### Searching crystals that contain tantalum for a target shear modulus

Among 9 crystals that contain tantalum, we look for one with a shear modulus of 32.91 GPa, to within 6.00 GPa. Candidates are calculated one after another with PET-OMat-S in UPET.

Previous calculations supply the mean nearest-neighbour distance for all candidates. They are collected in the following table.

```
candidate,structure,mean nearest-neighbour distance (Å)
Ta2CrW3C6,Cm,2.18
TaAlCoRu,Pmmm,2.63
TiTaPb2O6,P4/mmm,2.16
Ta2V3CN4,Amm2,2.13
Ta4Fe2IrOs,R-3m,2.71
Ti2TaNbAl12,Pmmm,2.72
ZrTa2Nb2N5,R3m,2.21
Ta4Nb4P3C5,Cm,2.31
TaNbBi2,Imm2,2.88
```

Among crystals that contain tantalum, a larger mean nearest-neighbour distance mostly goes with a lower shear modulus, as earlier results show. The search uses this to pick candidates.

The calculation for Ta4Fe2IrOs, the first candidate, gives 53.45 GPa. Too high, so we move to a larger mean nearest-neighbour distance. For TaNbBi2, with 2.88 Å, the result is 36.66 GPa. This crystal is the one sought, and the search ends.